Target: a minimum direct gap of 3.85 eV, within 0.08 eV, among 8 crystals of three elements. Candidates are calculated sequentially with r2SCAN+rVV10 in VASP 6.6.1. These calculations start from structures that had already been relaxed with r2SCAN.

The table below gives the known mean atomic mass of every candidate.

```
candidate,mean atomic mass (u)
AgSbS2 (C2/c),73.4
LuInN2 (I4_1/amd),79.5
NaCO2 (P2_1/c),16.7
PbTiO3 (cubic perovskite),60.6
Sc2AlN3 (P-3m1),26.5
GeSnN2 (Ima2),54.8
In2B3N5 (Imm2),33.2
AsNO (Cc),35.0
```

The search draws on a trend seen in earlier results for crystals of three elements, where a higher mean atomic mass mostly comes with a smaller minimum direct gap.

The search starts with LuInN2. Its minimum direct gap comes out at 1.53 eV. The last result is short of the target, so the search moves to Sc2AlN3, which has a lower mean atomic mass (26.5 u). It returns 2.25 eV. Too low. The next choice is NaCO2, whose mean atomic mass of 16.7 u is lower, and it yields 3.80 eV. This is the crystal the search was looking for, so it ends here.